Screening of sheets that contain sulfur for a target value of effective hole mass

A crystal with an effective hole mass of 0.26 mₑ, within a tolerance of 0.03 mₑ, is sought among 8 sheets that contain sulfur. Calculations are performed one crystal at a time, with LDA in GPAW with local orbitals. Prior to these calculations, the structures had been relaxed using r2SCAN+D3(BJ).

The table below lists the band gap of the candidates, as determined in earlier calculations.

```
candidate          form  band gap (eV)
HfPtSe2S2  single layer           0.48
Mo2SeS3        2 layers           0.90
Hf2SnS6        2 layers           0.81
GaIn3Se3S      2 layers           0.95
SnSeS          2 layers           0.77
W2TeSe2S   single layer           1.45
Sn2SeS3        2 layers           0.92
MoS2           3 layers           0.95
```

Among sheets that contain sulfur, a larger band gap has mostly been found together with a larger effective hole mass in earlier results, and the search is guided accordingly.

W2TeSe2S was calculated first and yielded 0.50 mₑ.

To bring the value down, the search moved to a smaller band gap: MoS2, with 0.95 eV, gave 0.81 mₑ.

Contrary to expectation, MoS2 gave a result further from the target, so the band gap cannot serve as the sole guide. Further candidates are considered. Since the value was above the target, SnSeS was tried next, with a smaller band gap of 0.77 eV. The result was 0.70 mₑ.

As the last result is too high, HfPtSe2S2, with a smaller band gap (0.48 eV), was calculated next and gave 0.28 mₑ.

The target of 0.26 mₑ is thereby met within the tolerance, and this crystal is identified as the one sought.